# Candidates for a given minimum direct gap among films that contain calcium

Among 11 films that contain calcium, a crystal with a minimum direct gap of 1.41 eV, within 0.20 eV, is sought. Candidates are calculated one after the other with PBEsol in SIESTA. Below, the candidates are listed together with their mean nearest-neighbour distance, known from earlier calculations.

| candidate | crystal structure | film | mean nearest-neighbour distance (Å) |
|---|---|---|---|
| CaF2(111) | fluorite | 6.3 Å | 2.331 |
| CaHfO2F2(11-20) | R3m | 7.4 Å | 2.073 |
| CaAl2Si2(11-20) | – | 8 Å, Ca at the surface | 2.586 |
| CaIn2P2(11-20) | P6_3/mmc | 4.0 Å | 2.564 |
| CaCu2S2(11-20) | P-3m1 | 11.5 Å | 2.386 |
| CaMg2Bi2(0001) | P-3m1 | 7.6 Å | 2.938 |
| CaZn2SbAs(11-20) | P3m1 | 6.4 Å | 2.622 |
| Ca2NCl(11-20) | P-3m1 | 3.6 Å | 2.293 |
| SrCaAl4Si4(11-20) | – | 8 Å, Sr at the surface | 2.591 |
| CaCl2(010) | Pnnm | 9.6 Å | 2.678 |
| CaSO4(110) | F-43m | 6.0 Å | 1.619 |

Among films that contain calcium, a larger mean nearest-neighbour distance has mostly been found together with a smaller minimum direct gap in earlier results. The choice of the next candidate is guided by this.

A first calculation was made for CaAl2Si2(11-20), giving 0.88 eV. To bring the result up, a candidate with a smaller mean nearest-neighbour distance is needed. The next calculation is for CaIn2P2(11-20), with a mean nearest-neighbour distance of 2.564 Å, and gives 0.67 eV. Contrary to the rule of thumb, CaIn2P2(11-20) gave a value further from the target, which shows that the mean nearest-neighbour distance does not decide the matter alone. The search was then continued. Since the result was too low, CaCu2S2(11-20) was chosen next for its smaller mean nearest-neighbour distance of 2.386 Å. A value of 1.49 eV was obtained. This is the crystal that was looked for, and no further candidates are examined. In total, three runs were required.